## Target work function in single layers

Which of 10 single layers has a work function within 0.05 eV of 5.82 eV? Candidates are calculated one by one with PBE in VASP 6.6.1.

The following values of the mean nearest-neighbour distance come from earlier calculations on the candidates.

<table>
<tr><th>candidate</th><th>mean nearest-neighbour distance (Å)</th></tr>
<tr><td>HfTe2</td><td>2.898</td></tr>
<tr><td>YTe3</td><td>3.138</td></tr>
<tr><td>Hf2VS6</td><td>2.463</td></tr>
<tr><td>Ga4Bi2Te3Se6</td><td>2.662</td></tr>
<tr><td>HfWTe4</td><td>2.796</td></tr>
<tr><td>TaNbW2S8</td><td>2.433</td></tr>
<tr><td>TiSnPTe2</td><td>2.715</td></tr>
<tr><td>HfSnSeS3</td><td>2.582</td></tr>
<tr><td>ZrHfBi2Br2</td><td>2.847</td></tr>
<tr><td>ZrTiV2S8</td><td>2.403</td></tr>
</table>

The candidates are single layers. For such single layers, earlier results link a larger mean nearest-neighbour distance with a smaller work function in most cases. The choice relies on this link.

The first calculation, for ZrHfBi2Br2, yields a work function of 4.24 eV.

To bring the value up, ZrTiV2S8 is calculated next, with a smaller mean nearest-neighbour distance of 2.403 Å. It yields 5.79 eV.

This crystal is the one that was looked for, and the search ends here.